We searched 14 crystals of space group P3m1 that contain sulfur for one with a Debye temperature of 220.5 K, within 4.0 K, calculating the Debye temperature of each candidate in turn with SevenNet-l3i5 in SevenNet 0.13.0.

The known mean atomic mass of each candidate is given below.

```
candidate   mean atomic mass (u)
Cd4SeS3                       78
Zn3CdSe2S2                    66
Zn2Hg2SeS3                    88
MgHg2SeS2                     95
ZnCuS2                        48
Pb3TeSeS                     143
Zn5Cd3S8                      58
MgCd2Hg3S6                    87
Mg4TeSeS2                     46
Mg4MnS5                       31
Zn3TeSeS                      72
GaCuSO                        45
Mn4SeS3                       49
MgCd5Se3S3                    77
```

For crystals of space group P3m1 that contain sulfur, earlier results had shown that the mean atomic mass and the Debye temperature mostly moved in opposite directions, with a higher mean atomic mass giving a lower Debye temperature. We relied on this when choosing. The first candidate was GaCuSO, whose Debye temperature came out at 257.4 K. Since the value was too high, the next candidate had a higher mean atomic mass. This was Zn3CdSe2S2, with a mean atomic mass of 66 u, and it gave 241.4 K. A linear estimate from the last two results placed the target near a mean atomic mass of 93 u. The closest remaining candidate was MgHg2SeS2 (95 u), which gave 178.1 K. Drawing a straight line through the last two results gave a mean atomic mass of about 76 u for the target. We chose MgCd5Se3S3, whose mean atomic mass of 77 u was nearest among those left, and obtained 202.8 K. The result was below the target, and we moved to a lower mean atomic mass with Zn3TeSeS (72 u), which gave 221.8 K. This was the crystal we had been looking for, and the search ended there.